Here the search runs over 12 crystals of 5 elements: the aim is a band gap of 2.166 eV, within 0.200 eV, and each candidate is calculated on its own with r2SCAN in GPAW.

Each candidate comes with a known mean atomic mass, listed here:

<table>
<tr><th>candidate</th><th>mean atomic mass (u)</th></tr>
<tr><td>Cd2Pb2TeSeS2 (Amm2)</td><td>113.7</td></tr>
<tr><td>YScTaNbO8 (P2)</td><td>44.6</td></tr>
<tr><td>NbWMo2Si2C2 (P3m1)</td><td>68.6</td></tr>
<tr><td>ZnCd3PbTe4Se (C222)</td><td>119.9</td></tr>
<tr><td>ZrGeSn2Se4S4 (C2)</td><td>70.4</td></tr>
<tr><td>Mg4Zn2CoNiF16 (P-1)</td><td>27.1</td></tr>
<tr><td>Ni2PdPtSi2Ge2 (Pm)</td><td>77.5</td></tr>
<tr><td>CsRbSiI5Br (Imm2)</td><td>106.8</td></tr>
<tr><td>ZrSiGeSnO8 (Pmmm)</td><td>36.6</td></tr>
<tr><td>KBaNbSnO6 (F-43m)</td><td>48.4</td></tr>
<tr><td>ScInSiGeO7 (P1)</td><td>33.9</td></tr>
<tr><td>AlInAg2W4O16 (P2)</td><td>56.2</td></tr>
</table>

The choice is guided by what earlier results show for crystals of 5 elements: those with a higher mean atomic mass mostly have a smaller band gap. Beginning with CsRbSiI5Br, we obtain a band gap of 0.539 eV. The last result is too low. Going to a lower mean atomic mass means ZrGeSn2Se4S4, with 70.4 u, and its result is 1.722 eV. From the last two results, the linear estimate is a mean atomic mass of about 56.7 u. AlInAg2W4O16 comes nearest among those not yet tried, with 56.2 u, and gives 2.315 eV. This crystal is the one the search set out to find.